**Searching over pressure for a target band gap in Al2GaInN4 (P-6m2)**

At which pressure does the band gap of Al2GaInN4 (P-6m2) come to 1.54 eV, within 0.01 eV? I answered this with PBE+D3(BJ)-ATM calculations in the unnamed code. The available settings are 0, 2, 4, 6 and 8 GPa. No runs are possible between or beyond these values.

At 0 GPa, the first run gave 1.36 eV. Starting from the extreme setting gave a result below the target, so there was only one direction left to go. I moved to 4 GPa, and the result was 1.45 eV. A linear estimate from the last two runs points to about 8.0 GPa. I used 8 GPa, the closest available setting, and it gave 1.54 eV. Since this lies within the tolerance, no further runs were needed. The search took three runs in total.